Among 10 films that contain bismuth, we look for one with an ionisation energy of 4.57 eV, to within 0.07 eV. Candidates are calculated one after another with PBEsol in the unnamed plane-wave code. Previous calculations supply the band gap for all candidates. They are collected in the following table.

\begin{tabular}{lrrr}
\hline
candidate & crystal structure & film & band gap (eV) \\
\hline
In5Bi2P3(100) & I-4m2 & 4.4 Å & 0.64 \\
LaBiO4(001) & C2/c & 8.3 Å & 0.72 \\
InBiO3(11-20) & R3c & 8.8 Å & 1.96 \\
CuBiS2(100) & Pnma & 6.2 Å & 0.71 \\
AlBiO3(11-20) & R-3 & 5.0 Å & 2.74 \\
Ga4CdBi4S(010) & R3m & 4.4 Å & 0.86 \\
MgBi2O6(100) & P4\_2/mnm & 4.9 Å & 0.80 \\
Cd2Ag3BiO6(010) & C2/m & 5.1 Å & 0.15 \\
Sc2Tl5Bi3Te10(11-20) & – & 11 Å, Sc at the surface & 0.49 \\
K2ZnCdBi2(11-20) & P-6m2 & 9.6 Å & 0.63 \\
\hline
\end{tabular}

The choice of candidate rests on a trend from earlier results for films that contain bismuth. Those with a larger band gap mostly show a higher ionisation energy. Starting with AlBiO3(11-20), the ionisation energy comes out as 5.92 eV. The result is too high. With a smaller band gap of 1.96 eV, InBiO3(11-20) is next and gives 5.82 eV. Too high, so we move to a smaller band gap. For Ga4CdBi4S(010), with 0.86 eV, the result is 4.56 eV. This is the crystal sought. It was found after three runs.